### Selection of crystals of four elements by band gap

Which of 11 crystals of four elements has a band gap of 4.13 eV, within a tolerance of 0.20 eV? To answer this, the band gap is computed for each candidate in turn with optB88-vdW in CP2K 2026.2. Structural relaxation preceded these calculations and was performed with PBEsol. The following table lists the candidates together with their mean atomic mass, which is already known.

| candidate | structure | mean atomic mass (u) |
|---|---|---|
| LaYGa2O6 | P4/mmm | 46 |
| ZrTaCN | P4/mmm | 75 |
| ZrHfTi2N2 | Cmmm | 66 |
| MgAg2SiS4 | I-42m | 50 |
| Cs2YAgCl6 | Fm-3m | 68 |
| BaAlSiH | P3m1 | 48 |
| ZrHfNbN3 | Imm2 | 67 |
| Al2GaBN4 | P3m1 | 24 |
| KLi4NbO5 | P-1 | 22 |
| Cs2AgAuCl6 | I4/mmm | 78 |
| Ti3TaZn2Si2 | Cmme | 64 |

Earlier results for crystals of four elements show that those with a higher mean atomic mass mostly have a smaller band gap, and this tendency guides the choice of candidates. The search begins with Cs2YAgCl6, for which the calculation gives 3.89 eV. The value lies below the target. The next candidate is therefore ZrHfTi2N2, with a lower mean atomic mass of 66 u, and its calculation yields 0.00 eV. The calculation for ZrHfTi2N2 departs from the target rather than approaching it. This indicates that other factors besides the mean atomic mass play a part. The search goes on. As the result is too low, KLi4NbO5 is chosen next, its mean atomic mass of 22 u being lower. It produces 4.07 eV. Accordingly, this is the crystal sought, and no further candidates need to be examined.